Searching films that contain mercury for a target minimum direct gap

Which of 14 films that contain mercury has a minimum direct gap of 1.021 eV, within 0.050 eV? We calculated the minimum direct gap for one candidate at a time with PBE in Quantum ESPRESSO.

Earlier calculations give the mean nearest-neighbour distance of each candidate:

```
candidate	crystal structure	film	mean nearest-neighbour distance (Å)
Cd2HgTe2Se(100)	I-4m2	9.2 Å	2.736
HgGeAsN(11-20)	P3m1	3.9 Å	2.014
Hg5Te2Se2S(11-20)	R3m	6.8 Å	2.662
Cd5HgS6(010)	Cm	6.3 Å	2.513
ZnHgSe2(11-20)	P3m1	8.5 Å	2.492
Zn2Hg2SeS3(11-20)	P3m1	4.1 Å	2.361
Na2HgO2(110)	I4/mmm	4.9 Å	2.126
Na6HgPb2O6(110)	–	7 Å, Pb at the surface	2.206
BeCdHgTe3(11-20)	P3m1	6.7 Å	2.621
ZnHgBiBr(11-20)	P3m1	9.4 Å	2.693
Na6Ca2HgO6(110)	–	7 Å, Ca at the surface	2.170
HgCdSe2(11-20)	P3m1	8.8 Å	2.635
ZnCdHgTe3(010)	Cm	6.9 Å	2.712
Hg5Te3Se2(100)	C2	15.4 Å	2.670
```

Going by earlier results for films that contain mercury, candidates with a larger mean nearest-neighbour distance should mostly have a smaller minimum direct gap, so the choice is made on that basis. The first candidate is Zn2Hg2SeS3(11-20), with a minimum direct gap of 1.810 eV. The value is too high, so the next candidate, Cd2HgTe2Se(100), has a larger mean nearest-neighbour distance (2.736 Å). It yields 0.872 eV. A linear estimate from the last two points suggests a mean nearest-neighbour distance near 2.676 Å. The closest remaining candidate is Hg5Te3Se2(100), at 2.670 Å, giving 0.437 eV. The rule of thumb fails for Hg5Te3Se2(100), whose result moved away from the target. Clearly the mean nearest-neighbour distance is not the whole story, and the search continues. Since the value falls short, we chose ZnHgSe2(11-20), with a smaller mean nearest-neighbour distance of 2.492 Å, and obtained 1.167 eV. Linearly, the target should lie at a mean nearest-neighbour distance of about 2.528 Å. The nearest remaining crystal is Cd5HgS6(010) (2.513 Å), which gives 1.493 eV. Cd5HgS6(010) does not follow the rule of thumb: its result lies further from the target, so the mean nearest-neighbour distance alone is not enough. We continued. Being too high, the result pointed to a crystal with a larger mean nearest-neighbour distance. That was HgCdSe2(11-20), at 2.635 Å, with a result of 1.055 eV. This is the crystal sought, so the search ends here.